Calculations with PET-OMAD-S in UPET are used to find, among 14 crystals that contain arsenic, a crystal with a mean nearest-neighbour distance of 2.45 Å, within 0.02 Å. The candidates are treated one at a time.

The mean atomic mass of each candidate is already known and is listed in the following table.

```
candidate    structure  mean atomic mass (u)
Al3BAs2P2         P3m1                 37.94
Al3Ga3AsN5          Cm                 36.26
Cd2SiGeAsP3         P1                 61.67
AlGaSbAs            Pm                 73.35
Ga3SbAs2          P3m1                 80.13
Hf2AsC            R-3m                110.98
Al3GaSb3As          Cm                 73.86
AlGa3As3P         Amm2                 61.49
OsAs2             Pnnm                113.36
AlGa2As3          P3m1                 65.20
NiAs2             C2/c                 69.51
Be2Pb2AsP3         R3m                 75.03
Mg4As2O9         P-3c1                 26.07
Na3Cu3AsN         Pmmm                 43.57
```

For crystals that contain arsenic, previous results suggest that the mean atomic mass and the mean nearest-neighbour distance tend to rise together: those with a higher mean atomic mass mostly have a larger mean nearest-neighbour distance. This serves as a guide in the present search. For Al3Ga3AsN5, the first crystal considered, the mean nearest-neighbour distance comes out as 1.95 Å. Since the result falls short of the target, the next candidate is chosen with a higher mean atomic mass. This is Hf2AsC, with a mean atomic mass of 110.98 u, and its calculation yields 2.42 Å. The result is below the target, which points to a crystal with a higher mean atomic mass. For OsAs2, with a mean atomic mass of 113.36 u, the value obtained is 2.44 Å. The result matches the target of 2.45 Å within the tolerance, so this crystal is identified as the one sought.